## Ge2SeS (Pmn2_1): finding the pressure that gives the wanted lattice parameter b

The task is to find the pressure that brings the lattice parameter b of Ge2SeS (Pmn2_1) to 10.66 Å, within 0.02 Å. Calculations with rVV10 in the unnamed plane-wave code answer it. At present the workflow accepts just the settings 0, 1.5, 3 and 4.5 GPa.

The first result is 10.99 Å, at 0 GPa. The result so far is too high. Since pressure usually shortens the lattice parameters, the search moves to 1.5 GPa, which gives 10.80 Å. A straight line through the last two runs reaches the target at about 2.6 GPa. The nearest available setting is 3 GPa, and it gives 10.66 Å. The value is close enough to 10.66 Å, so no further runs follow.

The table below lists all runs described above, in the order in which we made them.

| pressure (GPa) | b (Å) |
|---|---|
| 0 | 10.99 |
| 1.5 | 10.80 |
| 3 | 10.66 |